## The surface energy of films with (11-20) faces: a screening for a target value

We seek a crystal with a surface energy of 0.491 J/m², within 0.090 J/m², among 11 films with (11-20) faces. Each candidate is calculated in turn with PET-OMAD-S, using UPET 0.3.1.

The table below lists the mean nearest-neighbour distance for each candidate. These values come from earlier calculations.

| candidate | crystal structure | film | mean nearest-neighbour distance (Å) |
|---|---|---|---|
| Zn3Se2S(11-20) | P3m1 | 6.0 Å | 2.3321 |
| ScNbC2(11-20) | R-3m | 6.3 Å | 2.0782 |
| AlGa2In2P5(11-20) | R3m | 4.0 Å | 2.3520 |
| GeTe(11-20) | R3m | 12.5 Å | 2.7929 |
| Mg2Hg2SeS3(11-20) | R3m | 10.5 Å | 2.4494 |
| SiGe2C(11-20) | P3m1 | 7.2 Å | 2.0520 |
| Ge3TeSeS(11-20) | P3m1 | 4.0 Å | 2.5341 |
| BaSi2(11-20) | CdI2 type | 10.2 Å | 2.7111 |
| TaMoCN(11-20) | P-6m2 | 10.8 Å | 2.0404 |
| PtIr(11-20) | R-3m | 9.6 Å | 2.6426 |
| ZnGeO3(11-20) | R3c | 7.5 Å | 1.8411 |

Among films with (11-20) faces, a larger mean nearest-neighbour distance mostly goes with a smaller value of the surface energy, according to earlier results. The search uses this relation.

1. For the first candidate, ScNbC2(11-20), the surface energy is 2.998 J/m².
2. This result is too high. A crystal with a larger mean nearest-neighbour distance is taken next. This is GeTe(11-20), with a mean nearest-neighbour distance of 2.7929 Å, and it gives 0.342 J/m².
3. A linear estimate from the last two results places the target near a mean nearest-neighbour distance of 2.7528 Å. The closest remaining candidate is BaSi2(11-20), at 2.7111 Å. Its result is 0.529 J/m².

It meets the target of 0.491 J/m² within the tolerance. The search ends after three runs.